The task is to find which of 10 crystals that contain silver has a density of 9.6 g/cm³, within 0.3 g/cm³. The density is calculated for one candidate at a time, with PET-OMAD-S in UPET 0.3.1.

Known values of the mean atomic mass for the candidates are these.

| candidate | mean atomic mass (u) |
|---|---|
| Cs2AgSbCl6 (Fm-3m) | 70.81 |
| Rb2InAgBr6 (Fm-3m) | 87.30 |
| AgW (Cmmm) | 145.86 |
| Li2AgBi (P4/mmm) | 82.68 |
| Cu3Ag3Sn2 (P4mm) | 93.96 |
| AlAg2Ir2As (P4mm) | 117.01 |
| AgSbSeS (R3m) | 85.17 |
| Zr4CuAg (C2/m) | 89.39 |
| Cu5AgSn2 (Pmm2) | 82.88 |
| CuAgN (P-6m2) | 61.81 |

Earlier results cover crystals that contain silver. In them, a higher density usually accompanies a higher mean atomic mass. That trend guides which candidate comes next.

1. A first calculation for AgSbSeS gives 6.6 g/cm³.
2. The result is too low. Next comes AlAg2Ir2As, with a higher mean atomic mass of 117.01 u. Its value is 11.7 g/cm³.
3. The last two results define a straight line. It reaches the target at a mean atomic mass of roughly 103.90 u. Cu3Ag3Sn2, at 93.96 u, is the nearest remaining crystal. It yields 9.6 g/cm³.

That is the crystal looked for. No further candidates are needed.